## Screening films that contain antimony by electron affinity

This exercise looks for an electron affinity of 4.30 eV, within 0.03 eV, among 8 films that contain antimony. Candidates are run one after the other with PBEsol in GPAW. The table below lists the mean nearest-neighbour distance of each candidate from earlier calculations.

```
candidate          crystal structure                     film  mean nearest-neighbour distance (Å)
BaCd2Sb2(10-11)                P-3m1                   11.0 Å                                 2.93
AlGa2Sb3(100)                   Imm2                    8.7 Å                                 2.64
Ga6SbAs5(10-10)                 P31m                    6.1 Å                                 2.46
Ga5Sb3As2(11-20)                 R3m                    6.3 Å                                 2.55
Ga2In2SbAs3(010)                  Cm                   10.6 Å                                 2.53
Al3Ga2Sb5(11-20)                 R3m                    4.3 Å                                 2.61
In3Sb2As(10-10)                    –  12 Å, As at the surface                                 2.71
AlIn2Sb2As(11-20)               P3m1                    4.4 Å                                 2.60
```

Earlier results for films that contain antimony suggest a rule. Those with a larger mean nearest-neighbour distance mostly show a smaller electron affinity, and this steers the choice.

1. First we calculate Ga5Sb3As2(11-20): the electron affinity is 4.73 eV.
2. Since the value is above the target, the next choice is In3Sb2As(10-10), whose mean nearest-neighbour distance is larger at 2.71 Å. The result is 4.31 eV.

The search ends with this crystal, which meets the target after two runs.